The question was which biaxial strain in the (0001) plane brings the volume per atom of GaCuO2 (R-3m) to 10.7 Å³, give or take 0.1 Å³. I answered it with PBEsol runs in VASP. We can only run it at -1.2, 0, +1.2 and +2.4 %.

At 0 %, the result was 10.9 Å³.
The value so far is too high. We know that stretching a crystal usually gives it more volume. So I tried -1.2 % next. It gives 10.7 Å³.
This lies within the tolerance of the target. The search took two runs.